Calculations with PBE+D3(BJ), carried out in the unnamed code for one candidate after another, are used to find which of 9 sheets that contain iodine has an ionisation energy of 5.1 eV within 0.1 eV. Earlier calculations give the band gap of each candidate, as listed in the following table.

| candidate | form | band gap (eV) |
|---|---|---|
| LaYI2O2 | 2 layers | 3.54 |
| SrIF | single layer | 4.61 |
| BiSbS2I2 | 2 layers | 1.54 |
| PbI2 | single layer | 2.59 |
| MgCdI4 | single layer | 2.30 |
| CaPb3I8 | 2 layers | 2.75 |
| NbI2O | 3 layers | 0.76 |
| CaCdI4 | 4 layers | 2.36 |
| CrI3 | single layer | 1.28 |

For sheets that contain iodine, earlier results link a larger band gap to a higher ionisation energy in most cases. The choice of the next candidate follows this rule.

1. A first calculation, for LaYI2O2, yields an ionisation energy of 6.3 eV.
2. This is too high, so a crystal with a smaller band gap comes next: CrI3, with 1.28 eV. It gives 5.7 eV.
3. Since the value exceeds the target, the search moves to NbI2O, whose band gap of 0.76 eV is smaller. Its result is 5.2 eV.

Since this falls within the tolerance, the search is complete and this crystal is the answer.